Screening crystals that contain fluorine by band gap

There are 11 crystals that contain fluorine to choose from. We want one whose band gap is 4.2 eV, to within 0.3 eV. The band gap is calculated for each candidate in turn, with VASP 6.6.1 at the G0W0@PBE level. The geometries come from an earlier relaxation with LDA. Known values of mean atomic mass for the candidates:

```
candidate         mean atomic mass (u)
TiOF2 (P4/mmm)                      25
NaInF4 (R-3m)                       36
BaCdSbF (P4/nmm)                    98
CaClF (P4/nmm)                      32
K2SiF6 (Fm-3m)                      24
CsBr2F (P4/mmm)                     78
CsGaF4 (I-4m2)                      46
SnF2 (fluorite)                     52
NaBr2F (P4/mmm)                     50
CdF2 (fluorite)                     50
RbF (rock salt)                     52
```

For crystals that contain fluorine, earlier results link mean atomic mass and band gap. As the mean atomic mass rises, the band gap usually falls. The choice follows that link.

The first candidate is CaClF. Its band gap comes out as 8.8 eV. Above target. The next choice is SnF2, with a higher mean atomic mass of 52 u. Its result is 4.8 eV. Too high. We move to a higher mean atomic mass and try CsBr2F (78 u). The result is 4.2 eV. This crystal meets the target of 4.2 eV within the tolerance. We stop here, after three runs.